**Target volume per atom for Mg3As2 (P-3m1): a search over biaxial strain in the (10-10) plane**

Question: what biaxial strain in the (10-10) plane gives Mg3As2 (P-3m1) a volume per atom of 21.016 Å³, within 0.050 Å³? The runs below use revTPSS as implemented in VASP. I can run calculations only at the following settings: -2, -1, 0, +1 and +2 %.

At -2 %, the result is 20.805 Å³. So far the result is too low. Because stretching a crystal usually gives it more volume, the next run used -1 %. It gives 21.027 Å³. The search ends at -1 %, which gives 21.027 Å³, within the tolerance. It took two runs.